**Adjustment of biaxial strain in the (11-20) plane to set the strain normal to the plane of BaAgBi (P6_3/mmc)**

Problem: find the biaxial strain in the (11-20) plane at which the strain normal to the plane of BaAgBi (P6_3/mmc) reaches -1.8 % within 0.2 %. The strain normal to the plane is calculated with PBEsol in VASP 6.6.1. Only the settings -3, -1.5, +1.5 and +3 % can be computed.

Starting at -1.5 %, the result is 1.0 %. The setting +3 % is chosen next, since the value so far is too high and a crystal that is stretched in a plane usually gets thinner across it. The calculation at +3 % gives -1.8 %. The deviation from -1.8 % is within the tolerance. The search is complete after two runs.